At which strain along [0001] under uniaxial stress does the mean nearest-neighbour distance of CoNiSi4 (R-3m) reach 2.267 Å, within 0.001 Å? This is answered by calculations with PET-MAD-S 1.6 in UPET. Within this protocol, a run can be made at each of -2.4, -1.6, -0.8 and 0 %, and at no setting outside this list.

The first run, at -2.4 %, gives 2.258 Å. So far the result is too low. It is known that stretching a crystal usually moves its atoms apart. The search therefore continues with -1.6 %, and the calculation returns 2.267 Å. The result lies close enough to the target of 2.267 Å, and the search stops after two runs.